Here we're looking for the biaxial strain in the (100) plane that gives NaTi2BiO6 (C2/m) an in-plane stress of -2.5 GPa, within 0.3 GPa. The calculations are done with r2SCAN in VASP. Keep in mind that the choices are -2, -1, +1 and +2 %. We can't do a run at any other setting.

Starting at +2 %, we get 3.0 GPa.

So far the result is too high. The physics helps here: more stretching needs more tensile stress. Following that, we pick +1 %, which comes out at 1.5 GPa.

The linear estimate from the last two runs puts the target at about -1.7 %. At -2 %, the nearest option, we get -3.1 GPa.

Somewhere between -2 % and +1 % is where we want to be. At -1 %, which lies in that range, we get -1.5 GPa.

At this point there's nothing left to try: -2 % and -1 % are neighbours, -2.5 GPa lies between their results, and both are outside the tolerance. The nearer one is -2 %, giving -3.1 GPa. A linear estimate places the target at about -1.6 %.